# Finding the biaxial strain in the (100) plane that gives NbW2Si3Ge3 (I4mm) a target strain normal to the plane

At which biaxial strain in the (100) plane does the strain normal to the plane of NbW2Si3Ge3 (I4mm) reach 1.67 %, within 0.20 %? We answer this with PBEsol calculations in SIESTA. Runs are possible only at -2, -1, +1 and +2 %.

We start at -1 %. The result is 0.84 %.
So far the value is too low. We know that a crystal that is stretched in a plane usually gets thinner across it. The search therefore moves to -2 % and obtains 1.63 %.
This is within the tolerance, so the search ends.